The question here is which of the 12 crystals that contain antimony comes to an estimated Vickers hardness of 20.5 GPa, to within 0.1 GPa. Calculations are done one candidate at a time, with LDA in CP2K.

Values of bulk modulus from earlier calculations are listed for every candidate below.

| candidate | structure | bulk modulus (GPa) |
|---|---|---|
| Ga4SbAsP2 | P-42m | 75.12 |
| Al4SbAs3 | P3m1 | 68.43 |
| AlIn3Sb3P | R3m | 53.23 |
| Al2InSbAs2 | P3m1 | 60.26 |
| Al2In2SbP3 | Pm | 67.51 |
| In3SbAs2 | I-4m2 | 54.43 |
| Al2SbAs | P3m1 | 63.46 |
| Al2Ga2SbAs3 | Pm | 68.84 |
| B4SbAsP2 | Pmm2 | 146.19 |
| GaInSbAs | Pmm2 | 56.83 |
| AlGa2InSb4 | Pm | 53.60 |
| Al2InSbP2 | I-4m2 | 70.25 |

Earlier results for crystals that contain antimony show that those with a higher bulk modulus mostly have a higher estimated Vickers hardness, and this guided the choice of candidates.

The first candidate is AlGa2InSb4, with an estimated Vickers hardness of 4.6 GPa. Too low. Moving to a higher bulk modulus, the search takes B4SbAsP2, at 146.19 GPa, which returns 20.4 GPa. The result for B4SbAsP2, 20.4 GPa, satisfies the target, and the search ends after two runs.